# Zr2HfTiN4 (Pmm2): the strain along [100] under uniaxial stress that gives a chosen transverse strain

This section asks which strain along [100] under uniaxial stress gives Zr2HfTiN4 (Pmm2) a transverse strain of 0.389 %, within 0.040 %, and answers it with PBE calculations in Quantum ESPRESSO. Calculations can be done at -1.5, -0.75, +0.75 and +1.5 % and at no other setting.

The first value, obtained at +1.5 %, is −0.395 %. It is known that a crystal that is stretched in one direction usually shrinks across it. With the current value too low, the search continues at −0.75 %, which yields 0.205 %. A linear estimate from the last two runs puts the target at about −1.44 %. The nearest available setting, −1.5 %, gives 0.415 %. This agrees with 0.389 % to within the tolerance, and the search is complete.

The runs discussed so far appear in the table below, in chronological order.

```
strain (%)  transverse strain (%)
1.5                        −0.395
−0.75                       0.205
−1.5                        0.415
```